For ScGaIn2O6 (R3), the minimum direct gap is to be brought to 2.28 eV, within 0.02 eV, by varying the biaxial strain in the (0001) plane. Calculations with PBE in Quantum ESPRESSO supply the values. No setting other than -2, -1, 0, +1 and +2 % is available for a run.

The search begins at 0 %, which gives 2.40 eV. This is too high, and one run does not show which direction to take. A second run at -2 % gives 2.53 eV. A straight line through the last two runs reaches the target at about +1.8 %. The nearest available setting is +2 %, which gives 2.17 eV. The last two runs, joined by a straight line, meet the target near +0.8 %. Of the available settings, +1 % is closest. It gives 2.29 eV. With the target at 2.28 eV, the result falls within the tolerance. The search therefore stops.

All runs are collected in the following table, in chronological order.

| strain (%) | minimum direct gap (eV) |
|---|---|
| 0 | 2.40 |
| -2 | 2.53 |
| 2 | 2.17 |
| 1 | 2.29 |